**Finding a crystal among crystals of space group Cm that has the wanted formation energy**

Which of these 10 crystals of space group Cm has a formation energy of -0.416 eV/atom, within 0.070 eV/atom? The formation energy is calculated with r2SCAN+D3(BJ)-ATM in the unnamed plane-wave code, one candidate at a time.

For each candidate, the mean atomic mass is already available:

```
candidate      mean atomic mass (u)
In2SiGeO7                        40
CaMg2ZnCd2Se6                    71
AlIn5As2P4                       73
Sc2SiGeO7                        28
Ga2SiGeO7                        32
NbMoSe4                          84
In7AsP6                          76
Cs4GeSnI11Cl                    120
Ga4Se3S                          68
YSc2AlN4                         33
```

Earlier results for crystals of space group Cm show that those with a higher mean atomic mass mostly have a higher formation energy. This helps decide which candidate to try next. Starting with Ga4Se3S, we get -0.714 eV/atom. Since that is too low, we pick In7AsP6, whose mean atomic mass is higher at 76 u. Its result is -0.366 eV/atom. That fits, so the search stops with this crystal.